**Finding the pressure that gives TaNb3C4 (C2/m) the lattice parameter b we want**

We run CP2K 2026.2 with PBE on TaNb3C4 (C2/m) and change the pressure until the lattice parameter b lands on 3.1742 Å, within 0.0008 Å. The runs are limited to 0, 1.5, 3 and 4.5 GPa, and nothing in between.

Our first try is at 4.5 GPa, and it comes out at 3.1588 Å. Right now we are too low. Here the physics helps: pressure usually shortens the lattice parameters. That points us to 1.5 GPa, which gives 3.1683 Å. If we draw a straight line through the last two points, it reaches the target near -0.4 GPa. We run the closest available setting, 0 GPa, and get 3.1739 Å. This one lands close enough to 3.1742 Å, inside the tolerance, and the search ends.